I wanted to find the biaxial strain in the (100) plane at which the strain normal to the plane of Ru2SnPb3O9 (P4/mmm) reaches −0.73 %, within 0.20 %, using PBEsol calculations in the unnamed code. Calculations can be carried out at -2, -1, +1 and +2 % and at no other setting.

I began with a run at −2 %, which gave 1.76 %. The value so far is too high. Since a crystal that is stretched in a plane usually gets thinner across it, I moved to +1 %, which gave −0.72 %. The result lies within the tolerance of the target, so no further runs are needed.